### Searching crystals of space group Imma for one with a wanted transverse speed of sound

To find, among 12 crystals of space group Imma, the one with a transverse speed of sound of 2.8 km/s, within 0.1 km/s, I calculated the candidates one by one using PBEsol in VASP 6.6.1. The following table gives the mean nearest-neighbour distance of all the candidates, as found in earlier calculations.

```
candidate  mean nearest-neighbour distance (Å)
CdAl2O4                                  1.889
MgAlGaO4                                 1.941
Sr3SiO                                   2.647
ZrHfSi2S2                                2.576
AlGaH6                                   1.730
SnSO                                     2.255
Ca3SiS                                   2.745
K2Mg2SbP                                 2.953
TiSnS4                                   2.454
Li2HSCl                                  1.963
Si2PbN4                                  1.885
SrPbO3                                   2.234
```

Earlier results for crystals of space group Imma show that those with a larger mean nearest-neighbour distance mostly have a lower transverse speed of sound, and I used this to guide the choice.

I started with TiSnS4, whose transverse speed of sound came out at 2.6 km/s.

Since the result was below the target, I moved to SnSO, with a smaller mean nearest-neighbour distance of 2.255 Å, and got 2.7 km/s.

That makes this crystal the one being looked for, and the search stops here.